My aim was to find the pressure for which the lattice parameter a of Li2GaAu (F-43m) comes to 5.87 Å with an accuracy of 0.01 Å. I did this with r2SCAN in the unnamed code. I could only run the calculations at 0, 5, 10 and 15 GPa.

My first run, at 5 GPa, gave 6.05 Å. The value so far was too high. Since pressure usually shortens the lattice parameters, I moved to 10 GPa, which gave 5.95 Å. Using the last two runs for a linear estimate, I expected the target at roughly 14.0 GPa. At 15 GPa, the closest setting I had, the result was 5.87 Å. Since this lies within the tolerance, I took it as the final result and stopped.

For reference, the table gives each of these runs in the sequence I ran them.

| pressure (GPa) | a (Å) |
|---|---|
| 5 | 6.05 |
| 10 | 5.95 |
| 15 | 5.87 |